**HfO2 (rutile): pressure needed for a given lattice parameter c**

Target: lattice parameter c of 3.2172 Å for HfO2 (rutile), within 0.0020 Å. Setting to vary: pressure. Calculations with MACE-MPA-0+D3(BJ) in MACE. The available settings are 0, 3, 6 and 12 GPa. Nothing in between can be run.

First run at 12 GPa: 3.1858 Å. 6 GPa is next, because pressure usually shortens the lattice parameters and the value so far is too low. It gives 3.1999 Å. By a straight line through the last two points, the target lies at about −1.4 GPa. The run at 0 GPa, the closest setting available, gives 3.2160 Å. Close enough to 3.2172 Å. Search done after three runs.